### Search among crystals of space group R-3m for a specified minimum direct gap

This section describes a search among 8 crystals of space group R-3m for a minimum direct gap of 2.3 eV (tolerance 0.1 eV). Candidates were calculated sequentially with PBEsol in CP2K.

The table below gives the volume per atom of each candidate, taken from earlier calculations.

| candidate | volume per atom (Å³) |
|---|---|
| LaCuSe2 | 33.21 |
| Pb2TeS | 30.61 |
| LaCuTe2 | 28.42 |
| LaCuS2 | 29.23 |
| LaCuO2 | 18.05 |
| K2MgC2O6 | 12.29 |
| BaHgCl2F2 | 25.59 |
| YTlS2 | 25.22 |

Earlier results for crystals of space group R-3m show that those with a larger volume per atom mostly have a smaller minimum direct gap, and this trend was used to guide the choice of candidates. Starting with Pb2TeS, the calculated minimum direct gap is 0.4 eV. Since the result is too low, a candidate with a smaller volume per atom was selected, namely LaCuO2 (18.05 Å³), which gives 2.5 eV. This is too high, so a crystal with a larger volume per atom was chosen next: YTlS2, with a volume per atom of 25.22 Å³. It gives 2.3 eV. The search thus ends with this crystal, whose value agrees with the target of 2.3 eV within the tolerance.